Task: find which of 16 crystals of space group P-4m2 has a minimum optical phonon frequency of 107.1 cm⁻¹, within 3.0 cm⁻¹. Minimum optical phonon frequency is calculated one candidate at a time with MACE-MPA-0 in MACE 0.3.16.

The candidates and their bulk moduli, from earlier calculations:

\begin{tabular}{lr}
\hline
candidate & bulk modulus (GPa) \\
\hline
NiPd2PtGe2 & 163.9 \\
GaInSb2 & 45.1 \\
In2PN & 76.9 \\
Zn2SeS & 62.9 \\
Mg2Co3Cu3C2 & 160.5 \\
Co3Pd3PtW & 203.9 \\
Mn2NCl & 69.4 \\
Mn3Ga2Fe3C2 & 152.2 \\
Cr3Fe3Ni2N2 & 215.2 \\
Al3CuP2Se2 & 75.3 \\
TiCo3Pt3Mo & 241.5 \\
In2AsP & 60.9 \\
Ga3CuP2Se2 & 67.9 \\
CdHgTeS & 37.9 \\
Ti2MnAl2FeNi2 & 148.1 \\
TiCo3Ir3Mo & 269.2 \\
\hline
\end{tabular}

Earlier results for crystals of space group P-4m2 show that those with a higher bulk modulus mostly have a higher minimum optical phonon frequency. This guides the choice of the next candidate.

First run: Zn2SeS, giving 78.1 cm⁻¹.

To raise the value, Mn3Ga2Fe3C2 (bulk modulus 152.2 GPa, so higher) is tried: 98.2 cm⁻¹.

From a straight line through the last two points, the target lies at a bulk modulus of roughly 191.7 GPa. Co3Pd3PtW, with 203.9 GPa, comes closest and gives 81.1 cm⁻¹.

For Co3Pd3PtW, the result departs from the target despite its bulk modulus. The search goes on. To raise the value, TiCo3Pt3Mo (bulk modulus 241.5 GPa, so higher) is tried: 101.5 cm⁻¹.

Estimating linearly, the target corresponds to a bulk modulus of about 251.8 GPa. TiCo3Ir3Mo, at 269.2 GPa, is run next and gives 107.7 cm⁻¹.

That meets the target within the tolerance. This crystal is the one sought, and the search ends here.